Which of 9 crystals of space group P-6m2 that contain germanium has an elastic constant C12 of 141.32 GPa, within 9.00 GPa? The elastic constant C12 is calculated for one candidate at a time with PBEsol in GPAW 26.7.0.

Earlier calculations give the formation energy of every candidate. These values are collected in the following table.

| candidate | formation energy (eV/atom) |
|---|---|
| VRuGe | -0.271 |
| Cr3Ge2 | 0.027 |
| SiGe3 | 0.024 |
| Fe3Ge2 | -0.126 |
| TaRuGe | -0.391 |
| RuMoGe | -0.198 |
| NbRuGe | -0.438 |
| Ge3C | 0.578 |
| Ge3Sn | 0.048 |

Among crystals of space group P-6m2 that contain germanium, a higher formation energy has in earlier results mostly gone together with a lower elastic constant C12. The search draws on this tendency.

A first calculation for VRuGe gives an elastic constant C12 of 265.21 GPa.

This is too high, so a crystal with a higher formation energy comes next. It is Ge3Sn, with a formation energy of 0.048 eV/atom, and it gives 39.00 GPa.

The straight line through the previous two results points to a formation energy of about -0.096 eV/atom. The nearest candidate left is Fe3Ge2, whose formation energy is -0.126 eV/atom. The result is 147.48 GPa.

Fe3Ge2 meets the target of 141.32 GPa with 147.48 GPa, after three runs.